It is to be determined at which biaxial strain in the (100) plane the mean nearest-neighbour distance of Ag2CO3 (P2_1/m) reaches 1.590 Å, within 0.001 Å. This is answered by calculations with PBEsol in the unnamed plane-wave code. Only the settings 0, +1.5, +3 and +4.5 % are available for runs.

The search is started at +3 %, where 1.593 Å is found. The next setting is 0 %, since the value so far is too high and stretching a crystal usually moves its atoms apart. The run with 0 % returns 1.587 Å. A straight line through the last two runs reaches the target at about +1.5 %. The nearest available setting, +1.5 %, is used next and gives 1.590 Å. The search therefore ends, the target of 1.590 Å having been reached within the tolerance after three runs.